Among 13 crystals of three elements, which one reaches a band gap of 4.022 eV, within 0.200 eV? We calculate the band gap with HSE06 in VASP, candidate by candidate.

For each candidate, the mean atomic mass is already known:

| candidate | structure | mean atomic mass (u) |
|---|---|---|
| Ge2Bi2Se5 | Cm | 106 |
| CdPbO3 | R-3 | 74 |
| ZnCdO2 | P-6m2 | 52 |
| BaTiO3 | Amm2 | 47 |
| B2SbAs | P-4m2 | 55 |
| In2GeTe | I-42d | 107 |
| CdWS4 | I4_1/a | 71 |
| MgGeAs2 | I-42d | 62 |
| HfPb3O8 | Immm | 77 |
| Hf3TiSe8 | P1 | 101 |
| ScAl3N4 | P-43m | 23 |
| YTaO4 | C2/c | 56 |
| Lu2NiO4 | I4/mmm | 68 |

Among crystals of three elements, a higher mean atomic mass mostly goes with a smaller band gap. Earlier results show this. It guides which candidate to try next.

1. The first candidate is B2SbAs. Its band gap comes out as 1.157 eV.
2. The result is too low. ScAl3N4 has a lower mean atomic mass, namely 23 u. It comes out at 4.496 eV.
3. Too high. The next choice is BaTiO3, whose mean atomic mass is higher, at 47 u. Its result is 3.889 eV.

This is the crystal we wanted. No further candidates are needed.